The aim is to find the thickness of a film with (10-10) faces at which AlP (wurtzite) has a minimum direct gap of 2.538 eV, to within 0.010 eV. I use r2SCAN in VASP 6.6.1. I used structures that had already been relaxed with PBE. I can run calculations only at the following settings: 6.7, 10.1, 13.5 and 16.8 Å.

Run one, at 13.5 Å: 2.303 eV. The value is below the target. To find the direction, I run a second point at 10.1 Å, which gives 2.325 eV. The value moved the right way but stopped short, so I try 6.7 Å, further along. It gives 2.538 eV. It matches the target of 2.538 eV within the tolerance. Search complete.